To find a crystal among 16 crystals that contain sodium with a mean nearest-neighbour distance of 3.17 Å to within 0.05 Å, sequential r2SCAN calculations were carried out in VASP 6.6.1.

The previously known mean atomic mass of the candidates is tabulated below.

```
candidate	structure	mean atomic mass (u)
BaNaVF6	P312	36.1
Na2TiZnSe3S	Cm	53.5
NaCu2Br3	Cmcm	65.0
Cs5NaSe3	P-62m	102.7
NaInO2	P6_3/mmc	42.5
NaTaO3	Amm2	50.4
Na9Pb4	Cmcm	79.7
NaNdMgHg	F-43m	98.0
Na3BrCl2	P-6m2	36.6
BaNa2IN	P4/mmm	64.8
Na2SnPbO4	P-6m2	54.5
Na6BiP	P-6m2	47.2
Na4P3C4N	Pmm2	20.6
NaAgSe	P4/mmm	69.9
Na3SbS4	I-43m	39.9
Na3SbSeS3	R3m	45.7
```

The selection relied on a trend observed earlier for crystals that contain sodium: where the mean atomic mass was higher, the mean nearest-neighbour distance was mostly larger as well. First, 3.30 Å was obtained for NaNdMgHg. The value lay above the target, and the search moved to a lower mean atomic mass. The candidate NaAgSe, with a mean atomic mass of 69.9 u, gave 2.83 Å. This result was too low, so a crystal with a higher mean atomic mass was taken next: Na9Pb4, with 79.7 u, gave 3.20 Å. The result met the target of 3.17 Å within the tolerance, and this crystal was taken as the one sought.